The question is which biaxial strain in the (100) plane brings the volume per atom of BiSb3Te6 (Cm) to 31.9 Å³, within 0.1 Å³. It is answered by PBE+D3(BJ) calculations carried out with VASP. Runs are available at 0, +1, +2 and +3 % and at no intermediate or further settings.

The first calculation is done at 0 % and gives 31.3 Å³. Because stretching a crystal usually gives it more volume, a value that is too low indicates which side to search. The next setting was +1 %, and the result was 31.6 Å³.

A linear estimate from the last two results gives about +2.0 %. The closest setting that can be used is +2 %, and it gives 31.9 Å³. This meets the target within the tolerance. The search stops here, with three runs made in total.